I look among 14 crystals that contain platinum for one with a density of 14.0 g/cm³, within 0.4 g/cm³. Each candidate is calculated separately with PBEsol in VASP 6.6.1.

I list the known mean atomic mass for each candidate here.

\begin{tabular}{lrr}
\hline
candidate & structure & mean atomic mass (u) \\
\hline
PtRu2 & P-62m & 132 \\
Pt3Rh & Cu3Au type & 172 \\
Co2Pd5Pt & Pm & 106 \\
PtRu7 & P-6m2 & 113 \\
FeCoPt2 & I-4m2 & 126 \\
Zr2NiPtSi2 & P2\_1/m & 82 \\
Al3NiPt & P3m1 & 67 \\
Pd3PtSi3Ge & Pm & 84 \\
Zr3PtSi4 & Pm & 73 \\
Fe2NiPt & R3m & 91 \\
FeNi3PtRu3 & P-4m2 & 91 \\
EuPt3 & Fm-3m & 184 \\
Ni2PtSi2Ge & Pmm2 & 74 \\
Ga4Pt & Ccce & 95 \\
\hline
\end{tabular}

Among crystals that contain platinum, earlier results show that a higher mean atomic mass mostly comes with a higher density. So I use the mean atomic mass to decide which candidate to try. I start with Pt3Rh. The calculation gives 19.5 g/cm³. Too high. The next candidate should have a lower mean atomic mass, so I pick FeCoPt2 (126 u), which gives 15.9 g/cm³. The last two results, joined by a straight line, point to a mean atomic mass of about 102 u. I pick Co2Pd5Pt, the nearest remaining candidate with 106 u, which gives 12.8 g/cm³. I draw a straight line through the last two points and read off a mean atomic mass of about 114 u. Among those left, PtRu7 (113 u) is nearest, and I get 13.8 g/cm³. That fits 14.0 g/cm³ within the tolerance, and the search ends after four runs.